Calculations with r2SCAN+D3(BJ) in GPAW are used to find the share of Ga replaced by Al at which the volume per atom of Ga8Te3Se3S2 (Pm) comes to 26.404 Å³, to within 0.020 Å³. Calculations are available only at 0, 25, 62.5, 87.5 and 100 %.

The first run, at 0 %, gives 25.932 Å³.

A value that is too low at the very edge of the range leaves only one direction open. Accordingly, 25 % is tried next, with a result of 26.043 Å³.

The target has not yet been reached, although the last step went the right way. The next calculation is carried out beyond the previous setting, at 62.5 %, giving 26.188 Å³.

The change was in the right direction, though insufficient. Continuing further, a run at 87.5 % gives 26.300 Å³.

Since the previous step went the right way but fell short, the next setting lies further on, at 100 %. It gives 26.391 Å³.

This lies within the tolerance, and no further runs are required.